Using PBE in VASP 6.6.1, we calculate the net spin moment per atom of 12 crystals of three elements one at a time until one reaches 0.70 μB, within 0.07 μB.

The next table collects the density of states near the Fermi level for each candidate, as found in earlier calculations.

| candidate | structure | DOS within 0.2 eV of the Fermi level (states/eV per atom) |
|---|---|---|
| TiAl2Ir | I4/mmm | 0.78 |
| Fe4Co3Pt | Cmmm | 0.99 |
| KCoS2 | C2/c | 0.89 |
| Co3Ni2Pt2 | I4/mmm | 1.29 |
| Mn3Co3Pt2 | P-4m2 | 1.47 |
| Sr3Ni2O5 | Immm | 0.47 |
| InCo2Sb | P-6m2 | 0.81 |
| VCo2Sn | Heusler | 0.93 |
| YFeO3 | cubic perovskite | 0.51 |
| VMoSe4 | Cmmm | 0.88 |
| NiMoSi | half-Heusler | 0.91 |
| Al5CoNi4 | P4/m | 0.50 |

For crystals of three elements, earlier results link a higher density of states near the Fermi level to a larger net spin moment per atom in most cases. We let this steer the search.

1. The first candidate is VMoSe4. It gives 0.07 μB.
2. We need a higher value, so we choose Co3Ni2Pt2, with a higher density of states near the Fermi level of 1.29 states/eV per atom. Its result is 1.02 μB.
3. That is too high, so we turn to a crystal with a lower density of states near the Fermi level: Fe4Co3Pt, with 0.99 states/eV per atom. It gives 2.13 μB.
4. The result for Fe4Co3Pt moves away from the target, against the rule of thumb, so the density of states near the Fermi level does not decide everything. Since the value lies above the target, we move to a lower density of states near the Fermi level and take KCoS2, at 0.89 states/eV per atom. It yields 0.00 μB.
5. The value is too low. Next comes VCo2Sn, whose density of states near the Fermi level of 0.93 states/eV per atom is higher, and it gives 0.75 μB.

With 0.75 μB, VCo2Sn lies within the tolerance, and we stop.